Among 8 crystals that contain sodium, we searched for one with a minimum direct gap of 5.721 eV to within 0.060 eV. Each candidate was calculated in turn with LAK as implemented in VASP 6.6.1. The geometries come from an earlier relaxation with PBE.

The candidates and their known mean atomic mass are listed below.

| candidate | mean atomic mass (u) |
|---|---|
| K2NaScF6 (P4/mmm) | 26.0 |
| NaYbS2 (R-3m) | 65.0 |
| NaBiO2 (C2/c) | 66.0 |
| NaLaZr2O6 (I-42m) | 44.0 |
| RbNaTa2O6 (P4/mmm) | 56.6 |
| CsNaTa2O6 (P4/mmm) | 61.4 |
| KNaTa2O6 (P4/mmm) | 52.0 |
| NaLaZr2O6 (Fm-3m) | 44.0 |

Among crystals that contain sodium, a higher mean atomic mass mostly goes with a smaller minimum direct gap, according to earlier results. We use this to guide the search.

The first candidate was KNaTa2O6, with a minimum direct gap of 2.994 eV. Since the value was below the target, we chose a crystal with a lower mean atomic mass. The choice was K2NaScF6, at 26.0 u, which gave 5.719 eV. It is therefore the crystal that was looked for. The search required two runs.